# Strain along [001] under uniaxial stress required for a target band gap in In2TeS (Pmn2_1)

At which strain along [001] under uniaxial stress does the band gap of In2TeS (Pmn2_1) come to 1.707 eV, within 0.010 eV? Calculations with HSE06 in VASP 6.6.1 answer this. Before these calculations, the structures were relaxed with r2SCAN. Runs are possible at -1, 0, +1 and +2 % and at no other setting.

The search begins at +2 %. The result is 1.611 eV.

The starting setting sat at the edge of what is available, and the value it produced is too low. That leaves only settings on one side. Running 0 % next gives 1.817 eV.

The straight line through the last two points crosses the target at about +1.1 %. Running at +1 %, the closest available setting, gives 1.713 eV.

At +1 %, the result is 1.713 eV, which meets the target. The search took three runs.